Searching among films that contain nitrogen for a chosen band gap

This study searches among 14 films that contain nitrogen for one with a band gap of 2.677 eV, to within 0.100 eV, calculating candidates one by one with r2SCAN+D3(BJ) in the unnamed code.

For each candidate, the mean nearest-neighbour distance has been computed before. The following table lists these values.

```
candidate         crystal structure                     film  mean nearest-neighbour distance (Å)
ZnSiN2(11-20)                  P3m1                    7.7 Å                                1.756
TiMoN(110)                   I4_1md                    5.9 Å                                1.970
La4S3N2(100)                   Pnnm                   10.2 Å                                2.522
GaN(110)                          –  10 Å, Ga at the surface                                1.901
NbN(11-20)                NiAs type                    7.5 Å                                2.101
Ga2InN3(110)                      –  10 Å, In at the surface                                1.957
WMoN2(10-10)                  P-3m1                    7.3 Å                                2.092
Sr2N(11-20)                    R-3m                    9.5 Å                                2.424
ScAl2InN4(11-20)               P3m1                    8.3 Å                                1.928
YGaIn2N4(010)                    Cm                    5.4 Å                                2.009
ZnCN2(110)                    I-42d                    9.3 Å                                1.392
Si6P2N4O3(010)                    –    8 Å, P at the surface                                1.698
MgZn2N2(11-20)                P-3m1                    6.6 Å                                1.885
Sc4InN5(100)                   C2/m                   13.8 Å                                2.126
```

Among films that contain nitrogen, a larger mean nearest-neighbour distance has mostly gone together with a smaller band gap in earlier results, and the search uses this as a guide.

Starting with Ga2InN3(110), we obtain 0.444 eV. The value is below the target. The next candidate therefore has a smaller mean nearest-neighbour distance: ZnCN2(110), at 1.392 Å, gives 3.607 eV. The result lies above the target, so the next choice is Si6P2N4O3(010), with a larger mean nearest-neighbour distance of 1.698 Å. This gives 1.940 eV. The search for a crystal with a target of 2.677 eV stops here without a result. Judging from the computed values and the guiding rule, such a crystal would need a mean nearest-neighbour distance between 1.392 Å and 1.698 Å, and no candidate left to try lies in that interval. The nearest value came from Si6P2N4O3(010), which reached 1.940 eV.